Calculations with Stillinger-Weber in LAMMPS are used to find at which biaxial strain in the (10-10) plane the volume per atom of ZnHgTeSe (R3m) comes to 27.67 Å³, within 0.05 Å³. Runs could be performed at -4.5, -3, -1.5 and 0 % and at no other settings.

To begin with, a run at -3 % gives 26.96 Å³. The value so far was too low. Since stretching a crystal usually gives it more volume, the next run moved to 0 %, which gave 27.69 Å³. That result is within the tolerance, and no further runs were needed. Interpolating between the runs places the exact value of 27.67 Å³ at about -0.08 %.